Using the unnamed code with PBEsol, a series of runs for Ta2O5 (Pmmn) was made to locate the biaxial strain in the (001) plane that gives a mean nearest-neighbour distance of 1.9522 Å to within 0.0030 Å. Runs are restricted to 0, +1.5, +3 and +4.5 %.

The first run, at 0 %, gives 1.9137 Å. It is known that stretching a crystal usually moves its atoms apart. With the current value too low, +3 % is chosen next and yields 1.9631 Å. Somewhere between 0 % and +3 % the target must be reached, and a run at +1.5 % gives 1.9515 Å. With this value inside the tolerance, the search is complete.